Using AM05 in SIESTA, we calculate the formation energy of 13 crystals of space group P4/mmm one by one until we find a formation energy of −2.368 eV/atom within 0.100 eV/atom.

Before starting, it helps to collect what earlier calculations tell us about the mean nearest-neighbour distance of each candidate:

\begin{tabular}{lr}
\hline
candidate & mean nearest-neighbour distance (Å) \\
\hline
ZnCdSn2O4 & 2.3893 \\
Mg2ZrSnO6 & 2.1852 \\
Mg3Ag2P2S & 2.6494 \\
BaSrH4 & 2.5989 \\
SrAl2SnO6 & 2.0032 \\
Sr2InAgO4 & 2.1988 \\
NiPt & 2.5989 \\
GaNi5P & 2.2961 \\
NaSc2CuTe4 & 2.9081 \\
CaGe2Sn & 3.1178 \\
NiRu & 2.5589 \\
NiCu2Ag & 2.5735 \\
BaAl2SnO6 & 2.0198 \\
\hline
\end{tabular}

Among crystals of space group P4/mmm, a larger mean nearest-neighbour distance has so far mostly gone with a higher formation energy. This guides the choice of the next candidate.

1. For Mg2ZrSnO6, the first crystal we calculate, the formation energy is −2.029 eV/atom.
2. The value exceeds the target, so BaAl2SnO6, with a smaller mean nearest-neighbour distance of 2.0198 Å, comes next and gives −2.397 eV/atom.

That makes it the crystal we set out to find.